Tuning the volume per atom of Mg3Zn2O5 (R-3m) by pressure

We look for the pressure that brings the volume per atom of Mg3Zn2O5 (R-3m) to 9.82 Å³, to within 0.02 Å³, with PBE calculations run in VASP. No setting other than 0, 2, 4 and 8 GPa can be run.

The first run, at 2 GPa, gives 9.71 Å³. The value so far is too low. Since pressure lowers the volume per atom, the next setting is 0 GPa, which gives 9.83 Å³. The result is close enough to 9.82 Å³, and the search ends here. Exactly 9.82 Å³ would require about 0.17 GPa, by interpolation between the runs.